Using r2SCAN in GPAW, we searched for the share of Cu replaced by Ni giving a formation energy of -0.113 eV/atom for Cu3Sn (Pmmn), to within 0.007 eV/atom. Only the settings 0, 16.7, 50 and 100 % were accessible to the calculations.

A first run at 16.7 % gave 0.003 eV/atom. The result exceeded the target. To find the direction, a second run followed at 50 %, which gave -0.042 eV/atom. The previous step fell short, so 100 %, further along, came next. It gave -0.118 eV/atom. The value was within the tolerance, which ended the search.